Finding the biaxial strain in the (100) plane that gives GaSbTeSe2 (Cm) the wanted volume per atom

I want to find the biaxial strain in the (100) plane at which GaSbTeSe2 (Cm) has a volume per atom of 25.199 Å³, to within 0.030 Å³. The runs use PBE+D3(BJ) in VASP. The setup allows runs at -1, 0, +1 and +2 %, with no settings in between or beyond these.

At 0 % the result is 25.418 Å³.

The value so far is too high. Since stretching a crystal usually gives it more volume, the next run moves to −1 %, which gives 25.191 Å³. This meets the target of 25.199 Å³ within the tolerance, which ends the search.